Finding a crystal with a chosen formation energy among crystals that contain lanthanum

The task is to find a crystal with a formation energy of −1.52 eV/atom among 10 crystals that contain lanthanum. A result within 0.10 eV/atom counts. We run vdW-DF-cx in SIESTA 5.4.2, one candidate at a time. Earlier calculations give the volume per atom of each candidate. They are listed below.

```
candidate         structure  volume per atom (Å³)
LaAl2           cubic Laves                22.120
La2ScNb                Pmm2                25.879
LaSbO3                  R3m                20.682
LaAlO3                 R-3c                10.953
LaCl3                P6_3/m                26.077
LaAgO3     cubic perovskite                13.463
LaCuO3     cubic perovskite                11.347
LiLaSO               P4/nmm                17.414
LiLa4CuO8              Cmmm                12.962
LaYScAlO6                R3                12.400
```

In earlier results for crystals that contain lanthanum, volume per atom and formation energy mostly rise together. So we pick candidates by their volume per atom.

1. We begin with LaYScAlO6. Its calculated formation energy is −3.63 eV/atom.
2. Since the value is too low, a crystal with a larger volume per atom is chosen next. This is LaSbO3, with 20.682 Å³, and it gives −2.37 eV/atom.
3. To bring the value up, the next candidate has a larger volume per atom: La2ScNb (25.879 Å³). The result is 0.40 eV/atom.
4. A linear estimate gives a volume per atom of about 22.277 Å³. We choose LaAl2, whose volume per atom of 22.120 Å³ is the closest remaining. The calculation gives −0.50 eV/atom.

The search is over, and it found no match. Keep in mind what the rule told us. The wanted volume per atom lies between 20.682 Å³ and 22.120 Å³. Every untried candidate falls outside this range. For reference, LaSbO3 gave the closest result, −2.37 eV/atom.